# Films that contain silicon: selection by work function

Target: a work function of 4.801 eV, within 0.060 eV. Candidates: 13 films that contain silicon. Each is calculated in turn with PBEsol, using VASP 6.6.1.

The mean nearest-neighbour distance of each candidate is known from earlier calculations and listed below.

```
candidate         crystal structure                     film  mean nearest-neighbour distance (Å)
Co3Pt2Si(110)                     –  11 Å, Si at the surface                               2.4985
TiNiSi2(100)                   Pmmn                    5.8 Å                               2.3318
Ga2CuSiN4(11-20)              P-6m2                    6.4 Å                               1.8351
Mg2PtSi(10-10)             P6_3/mmc                    7.4 Å                               2.5371
TiPdSi2(100)                 Pmn2_1                    5.9 Å                               2.4870
Co2NiSi6(100)                  Immm                    7.5 Å                               2.2977
NiSi(001)                     P2_13                    8.9 Å                               2.3096
HfTaNbSi6(001)                    –  13 Å, Hf at the surface                               2.5839
YRh2Si2(100)                 I4/mmm                    6.0 Å                               2.4789
BaPtSi3(100)                   I4mm                    8.8 Å                               2.5941
Si2Ge2SnC(100)                 Imm2                    5.4 Å                               2.1689
NiPt5Si3(010)                  Amm2                    5.6 Å                               2.3464
NiMoSi(110)            half-Heusler                    7.8 Å                               2.3577
```

The choice uses a trend from earlier results for films that contain silicon: where the mean nearest-neighbour distance is larger, the work function is mostly smaller. First candidate: Co2NiSi6(100), with 5.069 eV. Too high, so next a crystal with a larger mean nearest-neighbour distance: NiMoSi(110), at 2.3577 Å. It gives 4.786 eV. This matches the target of 4.801 eV, so this crystal is the one sought. The search ends after two runs.